The question here is at which biaxial strain in the (10-10) plane the volume per atom of SiC (P6_3mc) reaches 10.17 Å³, within 0.02 Å³. We answer it with PBEsol calculations in the unnamed code. The set of settings that can be run is fixed to -1, -0.5, 0, +0.5 and +1 %.

We start at 0 % and get 10.33 Å³.

We know that stretching a crystal usually gives it more volume. With the current value too high, the workflow steps to −0.5 % and obtains 10.25 Å³.

A straight line through the last two runs reaches the target at about −1.00 %. The nearest available setting is −1 %, which gives 10.17 Å³.

That is close enough to 10.17 Å³, and the search ends after three runs.